At which biaxial strain in the (0001) plane does the density of MoSe2 (P6_3/mmc) come to 6.999 g/cm³, within 0.020 g/cm³? This is answered with LDA in CP2K. Values can be obtained at -1.5, 0, +1.5 and +3 %, but not in between.

The first setting is 0 %. It gives 7.141 g/cm³. The result so far is too high. Since stretching a crystal usually lowers its density, the next setting is +1.5 %. It gives 6.987 g/cm³. The result is close enough to the target. The search took two runs.